Search among films that contain tungsten for a chosen surface energy

The question here is which of 12 films that contain tungsten has a surface energy of 3.162 J/m², within 0.040 J/m². The surface energy was calculated with MACE-MPA-0 in MACE, for one candidate at a time. Below, the candidates are listed together with their mean nearest-neighbour distance from earlier calculations.

| candidate | crystal structure | film | mean nearest-neighbour distance (Å) |
|---|---|---|---|
| Ir3W(0001) | P6_3/mmc | 8.8 Å | 2.64 |
| WMoSi4(100) | C2/m | 11.8 Å | 2.58 |
| Rh3W(0001) | P6_3/mmc | 8.7 Å | 2.64 |
| W3Si5Ge(010) | Fmm2 | 6.8 Å | 2.55 |
| TaWN2(100) | Imm2 | 7.3 Å | 2.09 |
| TaWMo(11-20) | P3m1 | 6.8 Å | 2.73 |
| W3Mo4(110) | C2/m | 12.9 Å | 2.69 |
| W2Si3Ge(001) | Imma | 4.0 Å | 2.49 |
| Ta2WCN2(010) | Amm2 | 13.2 Å | 2.15 |
| WSiC2(11-20) | P6_3mc | 7.8 Å | 1.90 |
| WSi2(101) | I4/mmm | 12.0 Å | 2.56 |
| VWSi3Ge(010) | Amm2 | 9.0 Å | 2.53 |

Earlier results for films that contain tungsten show that those with a larger mean nearest-neighbour distance mostly have a higher surface energy. We use this to guide the choice of candidates.

For the first candidate, WSi2(101), the calculation yields a surface energy of 2.244 J/m². This is too low, so the next candidate should have a larger mean nearest-neighbour distance. We chose W3Mo4(110), with a mean nearest-neighbour distance of 2.69 Å, which gives 3.177 J/m². This crystal therefore meets the requirement, and no further candidates need to be calculated.